Memo: thickness of a film with (11-20) faces needed to reach a target density of states near the Fermi level for ZrTiN2 (P-6m2)

This memo reports a search for the thickness of a film with (11-20) faces at which ZrTiN2 (P-6m2) has a density of states near the Fermi level of 0.644 states/eV per atom, to within 0.005 states/eV per atom. All runs use PBEsol in SIESTA. Runs are available only at 4.6, 6.2, 7.7 and 9.2 Å.

First, at 7.7 Å: 0.570 states/eV per atom. A second point is needed to find the direction, as the value is too low. At 9.2 Å it is 0.545 states/eV per atom. Going the other way, a run at 4.6 Å gives 0.646 states/eV per atom. That is within tolerance of the target, so the search stops here.